# Selecting from crystals that contain lithium by minimum direct gap

Target: a minimum direct gap of 1.69 eV, within 0.10 eV, among 13 crystals that contain lithium. Candidates are run one by one with PBEsol in VASP. Earlier calculations give the following mean nearest-neighbour distance for the candidates.

<table>
<tr><th>candidate</th><th>structure</th><th>mean nearest-neighbour distance (Å)</th></tr>
<tr><td>LiBiO3</td><td>C2/m</td><td>2.106</td></tr>
<tr><td>CsLiTa2O6</td><td>P4/mmm</td><td>2.169</td></tr>
<tr><td>LiHgAs3O6</td><td>R3</td><td>1.827</td></tr>
<tr><td>LiGaHg2Te4</td><td>I-4</td><td>2.686</td></tr>
<tr><td>Li2SnTe3</td><td>Imm2</td><td>2.706</td></tr>
<tr><td>LiInTe2</td><td>I-42d</td><td>2.746</td></tr>
<tr><td>LiPN2</td><td>I-42d</td><td>1.753</td></tr>
<tr><td>LiTlO2</td><td>I4_1/amd</td><td>2.252</td></tr>
<tr><td>NaLiMoSnO6</td><td>R3</td><td>1.977</td></tr>
<tr><td>Li7AgO4</td><td>R-3m</td><td>1.816</td></tr>
<tr><td>CaLiGeHO4</td><td>P2_1</td><td>1.631</td></tr>
<tr><td>Li2CuAgS2</td><td>P-6m2</td><td>2.511</td></tr>
<tr><td>LiInSi2O6</td><td>C2/c</td><td>1.712</td></tr>
</table>

The choice is guided by earlier results for crystals that contain lithium: where the mean nearest-neighbour distance is larger, the minimum direct gap is mostly smaller.

1. The search starts with CaLiGeHO4, which gives 4.12 eV.
2. The result exceeds the target, so the search moves to a larger mean nearest-neighbour distance: LiTlO2 (2.252 Å) yields 1.39 eV.
3. The last two results, on a straight line, call for a mean nearest-neighbour distance near 2.184 Å. CsLiTa2O6 comes closest with 2.169 Å and gives 2.02 eV.

Outcome: no match. The results and the search rule set a window for mean nearest-neighbour distance from 2.169 Å to 2.252 Å. No untried candidate lies in the window. The closest result was 1.39 eV, for LiTlO2.